Using the unnamed code with r2SCAN+D3(BJ)-ATM, we calculate the change in volume per atom of 9 germanium-doped crystals that contain sulfur one at a time, until one reaches -0.58 % within 0.06 %.

The table below lists the distance to the site's neighbours for each candidate, as known from earlier calculations.

```
candidate  crystal structure                      defect  mean distance to neighbours (Å)
In4CdP4S                 R3m  Ge-doped, cell of 40 atoms                           2.4280
InS                     Pnnm  Ge-doped, cell of 32 atoms                           2.5251
ZnCu2SiS4             Pmn2_1  Ge-doped, cell of 32 atoms                           2.2356
BiAs2S4                   P1  Ge-doped, cell of 28 atoms                           2.4676
ZnS                      R3m  Ge-doped, cell of 40 atoms                           2.4261
SiS2                  P2_1/c  Ge-doped, cell of 36 atoms                           2.2217
GaS                 P6_3/mmc  Ge-doped, cell of 32 atoms                           2.3225
Al4Se3S                 P3m1  Ge-doped, cell of 32 atoms                           2.4997
SrCu2SiS4              I-42m  Ge-doped, cell of 32 atoms                           2.2058
```

Among germanium-doped crystals that contain sulfur, a larger distance to the site's neighbours has mostly gone with a smaller change in volume per atom in earlier results, and the search uses this as a guide.

We start with Ge-doped SrCu2SiS4, which gives 0.83 %. The value lies above the target. Next is Ge-doped In4CdP4S, whose distance to the site's neighbours of 2.4280 Å is larger, and it gives -0.54 %. This crystal is the one sought, so the search ends after two runs.